The target is a lattice parameter a of 4.01 Å for MgBr2 (CdI2 type). A deviation of up to 0.02 Å is acceptable. We change the share of Br replaced by I and calculate with PBE+D3(BJ) in ABINIT. Only the following settings can be chosen for a run: 0, 37.5, 62.5, 87.5 and 100 %.

At 0 %, the first calculation yields 3.82 Å. A result that is too low at the outermost setting leaves only one direction open. The subsequent run therefore used 62.5 %, for which the value was 4.01 Å. We have hit the target within the tolerance. The search is over.